**Search among films that contain aluminium for a given ionisation energy**

This search looks for an ionisation energy of 5.99 eV, within 0.05 eV, among 12 films that contain aluminium. Each candidate is calculated in turn, using HSE06@PBE in GPAW. The crystal structures were relaxed with PBEsol before these calculations. The following table gives the known band gap of the candidates. All values are from earlier calculations.

| candidate | crystal structure | film | band gap (eV) |
|---|---|---|---|
| AlGa5P6(010) | Cm | 11.5 Å | 1.763 |
| GaAlP2(010) | Pmc2_1 | 6.7 Å | 2.520 |
| Al7Sb2As5(110) | – | 14 Å, Sb at the surface | 0.866 |
| Al5As4P(010) | Cm | 6.0 Å | 0.935 |
| AlGa2SbAs2(100) | Pmn2_1 | 8.2 Å | 1.481 |
| AlInO3(11-20) | R3c | 7.7 Å | 3.308 |
| AlIn2P3(100) | Imm2 | 8.1 Å | 2.104 |
| AlGa3SbAs3(010) | Cm | 8.2 Å | 1.466 |
| InAlSb2(11-20) | P3m1 | 8.9 Å | 1.498 |
| Al2GaP3(010) | Imm2 | 5.8 Å | 1.187 |
| AlP(11-20) | wurtzite | 7.7 Å | 2.625 |
| AlGaIn3P5(010) | Cm | 6.0 Å | 1.168 |

Earlier results for films that contain aluminium show that those with a larger band gap mostly have a higher ionisation energy. This guides the choice.

The search begins with AlIn2P3(100), which gives 5.84 eV.

Too low. We pick a candidate with a larger band gap, AlP(11-20) (2.625 eV). The result is 6.34 eV.

A straight line through the last two results puts the target at a band gap of about 2.260 eV. Among those left, GaAlP2(010) comes nearest (2.520 eV). It gives 5.96 eV.

This crystal is the match. The search took three runs.